## Change in volume per atom among cadmium-doped crystals

We look for a change in volume per atom of 1.73 %, within 0.08 %, among 9 cadmium-doped crystals. Each candidate gets its own PBE calculation in the unnamed code.

The distance to the site's neighbours of every candidate has been calculated before. These values appear in the table.

| candidate | crystal structure | defect | mean distance to neighbours (Å) |
|---|---|---|---|
| Al2Os | I4/mmm | Cd-doped, −1.6% biaxial strain in the (001) plane, cell of 48 atoms | 2.85 |
| TlBiTe2 | R-3m | Cd-doped, cell of 28 atoms | 3.29 |
| MgIn3 | I4/mmm | Cd-doped, cell of 36 atoms | 3.27 |
| InGaZnO4 | R3m | Cd-doped, cell of 49 atoms | 2.20 |
| Ba2ZrHfO6 | P4/mmm | Cd-doped, cell of 40 atoms | 2.93 |
| Sc6In2CN | Fm-3m | Cd-doped, cell of 40 atoms | 3.18 |
| AlGaPN | Pmm2 | Cd-doped, cell of 32 atoms | 2.40 |
| Al | fcc | Cd-doped, cell of 27 atoms | 2.91 |
| MgZnSiGeO6 | R3 | Cd-doped, cell of 40 atoms | 2.26 |

We rely on a trend seen in cadmium-doped crystals. There, the change in volume per atom is mostly smaller when the distance to the site's neighbours is larger. The trend applies only to cadmium-doped crystals.

For the first candidate, Cd-doped Sc6In2CN, the change in volume per atom is 0.03 %.

Below target. We move to a smaller distance to the site's neighbours and calculate Cd-doped Al, at 2.91 Å. This gives 1.73 %.

This crystal is the one we were looking for. The search ends after two runs.